### Choice of biaxial strain in the (001) plane for a target volume per atom in Mg2Zn2Te3Se (Pm)

Problem: at which biaxial strain in the (001) plane does the volume per atom of Mg2Zn2Te3Se (Pm) reach 30.976 Å³, within 0.060 Å³? Calculations with MACE-MPA-0 in MACE 0.3.16 answer this. Admissible settings: 0, +1, +2 and +3 %. No intermediate values can be computed.

Starting at 0 % gives 30.589 Å³. The value so far is too low. Since stretching a crystal usually gives it more volume, the next run uses +2 %. It gives 31.430 Å³. Fitting a straight line to the last two runs gives roughly +0.9 %. The closest setting is +1 %, where the value is 31.008 Å³. The result lies within the tolerance, and the search stops here, after three runs.